Finding the strain along [11-20] under uniaxial stress that gives SiC (R3m) the wanted density

Task: find the strain along [11-20] under uniaxial stress at which the density of SiC (R3m) reaches 3.17 g/cm³, within 0.01 g/cm³. We answer this with MEAM calculations in LAMMPS. Pick the setting from this list: -3, -1.5, 0, +1.5 and +3 %. Other values cannot be run.

At 0 %, the first run gives 3.22 g/cm³. The value so far is too high. Since stretching a crystal usually lowers its density, we move to +3 %. It gives 3.17 g/cm³. We are close enough to 3.17 g/cm³ now, so we stop. In total we made two runs.